Question: which of 11 crystals that contain tellurium has a density of 7.146 g/cm³, within 0.100 g/cm³? The density is calculated for one candidate at a time with PET-MAD-S 1.6 in UPET. The mean atomic mass of every candidate is already known and is listed below.

```
candidate,mean atomic mass (u)
Cd4Te3S (P-4m2),108.06
Cs2TiAg2Te4 (P4_2/mcm),115.54
Pb8Te4SeS3 (I4/mmm),146.45
SnPbTe2 (R-3m),145.28
NaLiIn2Te4 (I422),96.25
Hf4Te3SeS4 (R3m),108.66
InPb4Te5 (I4/mmm),158.16
Sc4Te2Se (R-3m),73.43
Cs2LaYZn2Te6 (C2/m),115.83
Sn8Pb2Te5Se5 (Cm),119.85
Sb4Te4SeS (Pm),110.85
```

Earlier results for crystals that contain tellurium show that those with a higher mean atomic mass mostly have a higher density. This guides the choice of candidates.

1. Hf4Te3SeS4 was calculated first and gives 6.675 g/cm³.
2. Since the result falls short, Cs2LaYZn2Te6 is chosen for its higher mean atomic mass of 115.83 u. Result: 5.063 g/cm³.
3. Cs2LaYZn2Te6 goes against the rule of thumb, showing that mean atomic mass does not fully determine the result. Further candidates follow. With the result too low, the search moves to InPb4Te5, whose mean atomic mass is 158.16 u, a higher value. It yields 7.642 g/cm³.
4. A straight line through the last two results puts the target at a mean atomic mass of about 150.02 u. Of the remaining candidates, Pb8Te4SeS3 comes nearest (146.45 u), and it gives 7.728 g/cm³.
5. Contrary to the trend, Pb8Te4SeS3 moves the result away from the target. The search proceeds with mean atomic mass as a rough guide only. Next, SnPbTe2, picked for its lower mean atomic mass of 145.28 u because the last value was too high. It returns 7.120 g/cm³.

The crystal meets the requirement, so no further candidates are checked. Total: five runs.